We search 11 films with (010) faces that contain sulfur for an ionisation energy of 6.15 eV, within 0.10 eV, and calculate the ionisation energy for one candidate at a time with HSE06@PBE in GPAW. Before these calculations, we relax the crystal structures with r2SCAN.

Each candidate's band gap is known from earlier calculations. The values are as follows.

| candidate | crystal structure | film | band gap (eV) |
|---|---|---|---|
| K4HfCS6(010) | Imm2 | 17.0 Å | 2.72 |
| BaCSNCl(010) | P2_1/m | 9.3 Å | 5.25 |
| AlGaS3(010) | Cc | 12.8 Å | 3.21 |
| Ag2S(010) | Cmcm | 3.5 Å | 3.40 |
| SrSO3(010) | P2_1/m | 5.3 Å | 5.45 |
| TaTlS3(010) | Pnma | 3.5 Å | 2.36 |
| BaSnS2(010) | P2_1/c | 18.7 Å | 2.52 |
| SrSnS2(010) | P2_1/c | 17.5 Å | 2.14 |
| MgPbS2(010) | Pmmn | 8.5 Å | 1.94 |
| Cd4TeSeS2(010) | Cm | 8.6 Å | 2.28 |
| Ag2SO4(010) | Fddd | 8.5 Å | 3.05 |

Among films with (010) faces that contain sulfur, a larger band gap mostly goes with a higher ionisation energy, according to earlier results. This guides which candidate I pick next.

We begin the search with BaCSNCl(010). Its ionisation energy comes out as 6.42 eV. This is above the target, so we pick a crystal with a smaller band gap next: AlGaS3(010), with a band gap of 3.21 eV. It gives 7.17 eV. Against the rule of thumb, AlGaS3(010) takes us further from the target. The band gap alone does not decide the outcome, and we go on. Because the result is too high, we move to a smaller band gap and choose Cd4TeSeS2(010) (2.28 eV). Its result is 6.22 eV. This matches 6.15 eV within the tolerance, so the search ends here after three runs.